Screening sheets that contain arsenic for a chosen minimum direct gap

Among 9 sheets that contain arsenic, we look for a minimum direct gap of 1.73 eV within 0.04 eV. Candidates are run one after another, with PBE in VASP 6.6.1. For each candidate, the mean nearest-neighbour distance is known from earlier calculations:

| candidate | mean nearest-neighbour distance (Å) |
|---|---|
| Si4Ge2As3P3 | 2.343 |
| ScAsTeSe2 | 2.706 |
| SiPbAs2 | 2.481 |
| As2Te3 | 2.735 |
| AlAs | 2.363 |
| Bi2As4Te3Se6 | 2.729 |
| Si4Sn2As3P3 | 2.378 |
| Si4Pb2As3P3 | 2.390 |
| BiAsTe2S | 2.848 |

We use a trend from earlier results for sheets that contain arsenic: where the mean nearest-neighbour distance is larger, the minimum direct gap is mostly smaller. We start with BiAsTe2S, which gives 1.08 eV. Below target. Bi2As4Te3Se6 has a smaller mean nearest-neighbour distance, 2.729 Å, and gives 0.76 eV. Bi2As4Te3Se6 does not follow the rule of thumb and lands further off. The mean nearest-neighbour distance is not the whole story. We go on. Since the result is too low, the next candidate has a smaller mean nearest-neighbour distance: Si4Sn2As3P3, at 2.378 Å, giving 1.71 eV. This is the crystal we wanted. We stop here.